A Debye temperature of 264 K, within 9 K, is the target for a search among 13 crystals that contain nickel. The calculations use MACE-MPA-0 in MACE 0.3.16, one candidate after another. Earlier calculations give the volume per atom of each candidate:

```
candidate    structure  volume per atom (Å³)
Ni2PdPt           Pmmm                 13.31
MnFe2Ni           P3m1                 11.06
Ni2SnBi          P-3m1                 18.74
NiAu2PtSi4          Pm                 16.56
FeNi2Pt             Pm                 12.55
Al8NiRhIr2        C222                 15.92
Co2NiPtSi8        C2/m                 13.86
MnFe2Ni7Ru2       Pmmm                 11.81
Ni3Sn3Bi            Cm                 19.10
Co2Ni6Pd3Pt       Pmm2                 12.58
FeNi2             Cmcm                 11.30
Co4Ni             C2/m                 10.93
CoNiRu2Si8        C2/m                 14.06
```

Earlier results for crystals that contain nickel show that those with a larger volume per atom mostly have a lower Debye temperature. This guides the choice among the candidates.

Starting with MnFe2Ni7Ru2, the result is 497 K. The result is too high. A crystal with a larger volume per atom follows, Ni2SnBi at 18.74 Å³, and gives 261 K. Its result meets the target of 264 K within the tolerance, and the search among the crystals ends.